Searching crystals of four elements for a given band gap

Problem: which of the 13 crystals of four elements has a band gap of 3.015 eV, to within 0.100 eV? The band gap is calculated with RPBE in GPAW, one candidate at a time. The crystal structures had previously been relaxed with PBEsol. The table gives the known mean atomic mass of each candidate.

| candidate | structure | mean atomic mass (u) |
|---|---|---|
| ScNbSi2O8 | I-4m2 | 27 |
| ZrTiSi2O8 | I-4m2 | 27 |
| MnNiPdPt | Pmmm | 104 |
| GaInSbAs | Pmm2 | 95 |
| Ti3Ta2CuRu4 | P4mm | 97 |
| CoNiPdPt | Pmmm | 105 |
| AlGa2P2N | Imm2 | 40 |
| TiSnPb2O6 | Pmm2 | 68 |
| Li2Ag4GeSn | P4/mmm | 80 |
| ZnFe4GeO8 | F-43m | 35 |
| ScAl2In3N6 | P31m | 44 |
| AlFe2BiO6 | R3 | 44 |
| Au6SbAsS6 | R3 | 112 |

Earlier results suggest that, for crystals of four elements, a higher mean atomic mass usually comes with a smaller band gap, so we choose accordingly. The calculation for ScAl2In3N6, taken first, gives 1.440 eV. The result is too low, so a crystal with a lower mean atomic mass comes next: ScNbSi2O8, with a mean atomic mass of 27 u. It gives 3.014 eV. We have found the crystal matching 3.015 eV, after two runs.